# Screening of crystals that contain rubidium for a given Young's modulus

Calculations with PET-MAD-S 1.6 in UPET were used to find which of 10 crystals that contain rubidium has a Young's modulus of 31.59 GPa, within 0.80 GPa. We calculated one candidate at a time.

Earlier calculations provide the formation energy for every candidate. These values are given in the following table.

| candidate | formation energy (eV/atom) |
|---|---|
| RbPb2PBr2 (P-6m2) | -0.9708 |
| Rb4TiPtF12 (P-3m1) | -2.9923 |
| RbMgInP2 (P-4m2) | -0.5615 |
| CsRbF2 (R-3m) | -2.8840 |
| RbKAs2F12 (P-1) | -2.6671 |
| Rb3KZnP2 (R3m) | -0.5085 |
| Rb2CaZnBr6 (Fm-3m) | -1.8972 |
| Cs2Rb2PI (R-3m) | -0.8183 |
| Rb3KBi8 (P-4m2) | -0.3645 |
| Rb2Na2PBr (P4mm) | -0.9306 |

The search is guided by a trend seen in earlier results for crystals that contain rubidium. In these, a higher formation energy is mostly accompanied by a lower Young's modulus. Cs2Rb2PI was calculated first and gave a Young's modulus of 8.18 GPa. The value was too low. The next candidate, CsRbF2, has a lower formation energy of -2.8840 eV/atom, and it gave 31.72 GPa. It is therefore the crystal that was looked for. The search required two runs.